Search log for GeTe (R3m): which biaxial strain in the (0001) plane gives a maximum zone-centre phonon frequency without LO shift of 131.3 cm⁻¹, with a tolerance of 0.8 cm⁻¹? Each point is a PBE calculation in CP2K 2026.2. Runs can be done at 0, +0.75, +1.5 and +2.25 % only.

The search starts at 0 %, which gives 142.8 cm⁻¹. With the starting run at the edge of the range and its value too high, all remaining candidates lie on one side. Result for +1.5 %: 134.0 cm⁻¹.

The target should fall at about +1.96 %, going by a straight line through the last two runs. +2.25 % is the nearest available choice and gives 129.8 cm⁻¹. Closing this search with no hit. Best result is 129.8 cm⁻¹ from +2.25 %. The target, 131.3 cm⁻¹, falls between the results for the adjacent settings +1.5 % and +2.25 %, and a straight line between them would reach it near +1.98 %.